Searching crystals of space group P4/mmm for a chosen maximum zone-centre phonon frequency without LO shift

Among 8 crystals of space group P4/mmm, we look for one with a maximum zone-centre phonon frequency without LO shift of 308.78 cm⁻¹, within 7.00 cm⁻¹. The maximum zone-centre phonon frequency without LO shift is calculated with PBEsol using VASP, for one candidate after another. The table below lists the mean nearest-neighbour distance of each candidate, taken from earlier calculations.

| candidate | mean nearest-neighbour distance (Å) |
|---|---|
| CaMg2SbN | 2.4099 |
| ZnCo2Sn | 2.5495 |
| AlH2F | 1.7266 |
| Al2CoW | 2.5061 |
| NbMo2 | 2.7380 |
| GaInS2 | 2.6945 |
| Mn2CoAu | 2.5502 |
| Y3Zn2Ag | 3.0521 |

Since earlier results for crystals of space group P4/mmm show that a larger mean nearest-neighbour distance mostly goes with a lower maximum zone-centre phonon frequency without LO shift, we can use the mean nearest-neighbour distance to guide the choice.

First we calculate CaMg2SbN and obtain 406.87 cm⁻¹. This is above the target. A larger mean nearest-neighbour distance should help. ZnCo2Sn has a mean nearest-neighbour distance of 2.5495 Å, and its result is 226.76 cm⁻¹. Joining the last two results with a straight line points to a mean nearest-neighbour distance near 2.4859 Å. The closest remaining candidate is Al2CoW, at 2.5061 Å, which yields 376.71 cm⁻¹. After three runs, it is worth taking stock. The rule behind the search, together with the values computed so far, places the wanted mean nearest-neighbour distance between 2.5061 Å and 2.5495 Å. None of the candidates left to try has a value in that interval, so the search stops at this point. Of the crystals computed, Al2CoW came closest, at 376.71 cm⁻¹.